Finding the biaxial strain in the (001) plane at which InCuTe2 (I-42d) reaches a target strain normal to the plane

At which biaxial strain in the (001) plane does the strain normal to the plane of InCuTe2 (I-42d) come to -2.319 %, within 0.200 %? This was determined from r2SCAN calculations in VASP. Within this study, runs can be made at -2, -1, +1 and +2 % and at no other setting.

The first run, at +1 %, gives -1.199 %. At this stage the result was too high. It is known that a crystal that is stretched in a plane usually gets thinner across it, so +2 % was chosen next, giving -2.390 %. No further settings were tried, as this value falls within the tolerance. The search thus required two runs.